In this part we want to find which of 12 crystals that contain indium has an elastic constant C11 of 98.18 GPa, within 9.00 GPa. The elastic constant C11 is calculated for one candidate at a time with SevenNet-l3i5 in SevenNet.

The table below lists the mean nearest-neighbour distance of each candidate, taken from earlier calculations.

| candidate | structure | mean nearest-neighbour distance (Å) |
|---|---|---|
| InAgAu2 | P-6m2 | 2.8838 |
| InNi4Si | P-6m2 | 2.3773 |
| InAgTeS | R3m | 2.8115 |
| GaIn2Te2Se | P3m1 | 2.9918 |
| Zn2AlInO5 | P6_3/mmc | 1.9734 |
| YInCu2 | Heusler | 2.8787 |
| In4AsP2N | R3m | 2.4392 |
| YScInN3 | I4mm | 2.2826 |
| GaInSe3 | R-3c | 2.5990 |
| Sc6In2O | Fm-3m | 2.4358 |
| Hf3InN4 | Pm-3m | 2.2931 |
| In3AgP2Te2 | P-4m2 | 2.6824 |

To pick candidates, we used a trend from earlier results for crystals that contain indium. There, a larger mean nearest-neighbour distance mostly comes with a lower elastic constant C11. We started with InNi4Si, which gives 211.40 GPa. The result is too high. In3AgP2Te2, with a mean nearest-neighbour distance of 2.6824 Å, is a candidate with a larger mean nearest-neighbour distance, and it gives 70.86 GPa. From a straight line through the last two results, the target lies at a mean nearest-neighbour distance of about 2.6231 Å. The nearest candidate left is GaInSe3, with 2.5990 Å, giving 60.21 GPa. The result for GaInSe3 is further from the target than before, which the rule of thumb did not predict. The mean nearest-neighbour distance is only part of the story, and the search goes on. To raise the result, we chose In4AsP2N, whose mean nearest-neighbour distance is smaller (2.4392 Å). This gives 95.97 GPa. This matches 98.18 GPa within the tolerance, so the search is over.